The aim is to find the biaxial strain in the (001) plane at which TaVRu2 (P4/mmm) has a density of 12.42 g/cm³, to within 0.01 g/cm³. The runs use r2SCAN in VASP. The choice is limited to -2.25, -1.5, -0.75 and 0 %. Settings in between can't be run.

We start at 0 % and get 12.35 g/cm³.

The value so far is too low. Since stretching a crystal usually lowers its density, the next setting to try is -0.75 %. It gives 12.42 g/cm³. This meets the target, and we stop.